At which biaxial strain in the (100) plane does the lattice thermal conductivity at 300 K of GeO2 (rutile) reach 42.58 W/(m K), within 0.40 W/(m K)? Calculations with PBEsol in VASP 6.6.1 answer this question. Only the following settings are available for the runs: -0.75, 0, +0.75 and +1.5 %.

Starting at 0 %, the calculation yields 41.00 W/(m K).
This is below the target, and one run does not show which way to go, so a second run is made at +0.75 %. It gives 37.84 W/(m K).
Wrong direction. Going to the other side, to -0.75 %, gives 42.86 W/(m K).
That is close enough to 42.58 W/(m K), so the search stops after three runs.